**Work function of HfMoCN (P3m1) as a function of thickness of a film with (11-20) faces**

The aim is to find the thickness of a film with (11-20) faces at which HfMoCN (P3m1) has a work function of 4.045 eV, within 0.001 eV. Method: PBE in Quantum ESPRESSO 7.5. Runs are possible only at the following settings: 4.5, 6, 7.5 and 9 Å.

At 4.5 Å the result is 3.849 eV. Starting at the extreme setting left a value that is too low. Every remaining setting lies on one side. The next run uses 7.5 Å and gives 4.042 eV.

Still short of the target after a step in the right direction. At 9 Å the result is 4.045 eV. At 9 Å the result is 4.045 eV, which meets the target of 4.045 eV after three runs.